Target: a band gap of 5.54 eV for SiO2 (rutile), within 0.02 eV. Parameter: strain along [100] under uniaxial stress. Method: PBEsol in FLEUR MaX-R8.1. Permitted settings for the runs: -3, -1.5, 0, +1.5 and +3 %.

Run 1 at 0 % gives 5.32 eV.

Too low. With a single point the direction is undetermined, so -1.5 % is tried next and gives 5.41 eV.

The linear estimate is -3.7 %. The next run is therefore at -3 %, and it gives 5.53 eV.

Result: -3 %, with 5.53 eV. The target of 5.54 eV is met after three runs.